Density of states near the Fermi level of Hf4CN (Cmmm) as a function of thickness of a film with (100) faces

At which thickness of a film with (100) faces does the density of states near the Fermi level of Hf4CN (Cmmm) come to 0.99 states/eV per atom, within 0.02 states/eV per atom? Runs with PBE in CP2K were made to find out. Runs were possible only at the following settings: 3.8, 7.6, 11.4 and 15.2 Å.

The run at 7.6 Å came first and gave 0.84 states/eV per atom.

Too low so far. One run alone could not show the direction, and a second was made at 3.8 Å, with 0.98 states/eV per atom.

That met the target of 0.99 states/eV per atom within the tolerance, so the search stopped.